I wanted to find the thickness of a film with (010) faces at which AlGa2InP4 (Cm) has an ionisation energy of 5.470 eV, give or take 0.003 eV, and used PBE+D3(BJ) in CP2K to get there. For the structures I used PBE relaxations done in advance, with a different method from the one used here. Runs are only possible at 4, 5.9, 7.9 and 9.9 Å, so I'll stick to those.

At 5.9 Å the first calculation gives 5.477 eV. That is too high, and one run doesn't tell me which way to go, so I made a second run at 9.9 Å. It gives 5.410 eV.

Because 5.9 Å and 9.9 Å enclose the target, I went to 7.9 Å, which lies between them. The result is 5.470 eV. That falls inside the tolerance, and the search took three runs in total.